Matching a target mean nearest-neighbour distance within a set of crystals of three elements

Here we search for a mean nearest-neighbour distance of 2.723 Å, within 0.020 Å, among 8 crystals of three elements. Candidates are calculated one at a time with PET-MAD-S 1.6 in UPET 0.3.1. For every candidate, the mean atomic mass is known in advance. Here are the values:

```
candidate	structure	mean atomic mass (u)
YOF	R-3m	41.3
Ti3WC4	Pm-3m	46.9
InAgSe2	I4_1/amd	95.2
GaBAs2	Pmn2_1	57.6
TiNbO4	Cm	34.1
BaFe2As2	I4/mmm	79.8
WMo3C4	Imm2	65.0
NaAg3I4	P-43m	106.8
```

For crystals of three elements, a higher mean atomic mass mostly goes with a larger mean nearest-neighbour distance, according to earlier results. This helps us decide which candidate to try.

Our first run is for BaFe2As2, which gives 2.519 Å. That is too low, so the next candidate should have a higher mean atomic mass: InAgSe2, with 95.2 u. It gives 2.712 Å. This lies within the tolerance of the target, so we have found our crystal.